## Finding the biaxial strain in the (100) plane at which K2BaSnO4 (C2/m) reaches a target minimum direct gap

At what biaxial strain in the (100) plane does K2BaSnO4 (C2/m) reach a minimum direct gap of 3.324 eV, within 0.010 eV? Calculations with HSE06@PBE in GPAW can answer that, as follows. The atomic positions and cell shapes were taken from a prior PBEsol relaxation. Runs can be set up at 0, +1.2, +2.4 and +3.6 %, but not at any setting other than these.

A first run at 0 % comes out at 3.388 eV. The first run used a setting at one end of the range, and its value came out too high. That leaves only the settings on one side, so the next run uses +2.4 %. It gives 3.246 eV. From a straight line through the two most recent results, the target should be at about +1.1 %. The run at +1.2 %, as close as possible to that, gives 3.320 eV. That counts as a match for the target, and the search is finished after three runs.